The target is an entropy at 298 K of 10.7 J/(K·mol of atoms) for TiB2 (P6/mmm), within 0.1 J/(K·mol of atoms), and the variable to adjust is the share of Ti replaced by V. Each run was a calculation with PET-OMAD-S in UPET 0.3.1. It should be said that runs could only be carried out at 0, 33.3, 66.7 and 100 %, and no intermediate settings were considered.

A first run was made at 0 %, and the result is 9.2 J/(K·mol of atoms). The first run used the setting at one end of the available range, and the value it gave was too low. This meant that only the settings on one side of it were left to try, so the next run used 33.3 %, which gave 9.5 J/(K·mol of atoms). This is closer but still short of the target, so I moved further in the same direction to 100 %, which gives 10.7 J/(K·mol of atoms). As this falls within the tolerance, no further runs were needed.